Screening crystals that contain tungsten for a crystal with a given mean nearest-neighbour distance

Among 9 crystals that contain tungsten, we look for a mean nearest-neighbour distance of 2.467 Å, within 0.006 Å, by computing one candidate at a time with PBE+D3(BJ) in GPAW.

The table below lists the mean atomic mass, which we know in advance for all candidates.

```json
[
  {"candidate": "NbW3Se5S3 (Pm)", "mean atomic mass (u)": 94.62},
  {"candidate": "WMo3S8 (Cm)", "mean atomic mass (u)": 60.68},
  {"candidate": "W2Se3S (P2_1/m)", "mean atomic mass (u)": 106.11},
  {"candidate": "NbWN2Cl2 (Cm)", "mean atomic mass (u)": 62.61},
  {"candidate": "W2Mo2Te7S (Pm)", "mean atomic mass (u)": 123.74},
  {"candidate": "Zr2W2Se3S5 (P3m1)", "mean atomic mass (u)": 78.95},
  {"candidate": "TiVWMoS8 (Pmm2)", "mean atomic mass (u)": 52.92},
  {"candidate": "NbWMo2S8 (P3m1)", "mean atomic mass (u)": 60.43},
  {"candidate": "VWMo2S8 (Pmm2)", "mean atomic mass (u)": 56.93}
]
```

Earlier results for crystals that contain tungsten show that those with a higher mean atomic mass mostly have a larger mean nearest-neighbour distance, and this guides the choice of candidates.

The first candidate is W2Mo2Te7S, whose mean nearest-neighbour distance comes out at 2.654 Å. A lower mean atomic mass should lower the result, so we calculate NbW3Se5S3, with 94.62 u, and find 2.463 Å. With this result inside the tolerance, the search identifies this crystal and concludes after two runs.